Finding the pressure that gives Si2GeSn (P3m1) the wanted maximum zone-centre phonon frequency without LO shift

We looked for the pressure at which the maximum zone-centre phonon frequency without LO shift of Si2GeSn (P3m1) comes to 453.85 cm⁻¹, give or take 1.00 cm⁻¹. All runs were done with PBE in the unnamed plane-wave code. We only have calculations at 0, 1, 2 and 4 GPa, so those are the settings to choose from.

Starting at 0 GPa, we get 439.64 cm⁻¹. At the end of the range, the first run gave a value that is too low. That leaves settings on one side only. Next is 1 GPa, which gives 447.41 cm⁻¹.

From the last two runs, a linear estimate gives roughly 1.8 GPa. The next run is at 2 GPa, the nearest available, and gives 454.13 cm⁻¹. It is within the tolerance, so the search is done after three runs.